We searched for the strain along [001] under uniaxial stress that brings the mean nearest-neighbour distance of PbSe (rock salt) to 3.01 Å within 0.01 Å, calculating each setting with PBE in GPAW 26.7.0. The available runs are restricted to -3, -2, -1 and 0 %, and intermediate settings were not computed.

We started at 0 %, which gives 3.10 Å. It is known that stretching a crystal usually moves its atoms apart. As the value so far is too high, the search turned to -2 %, where the result was 3.04 Å.

The last two runs, joined by a straight line, suggest roughly -3.0 %, and the nearest setting we could use, -3 %, yields 3.01 Å. The result falls within the tolerance, so no further runs are needed. In total the search took three runs.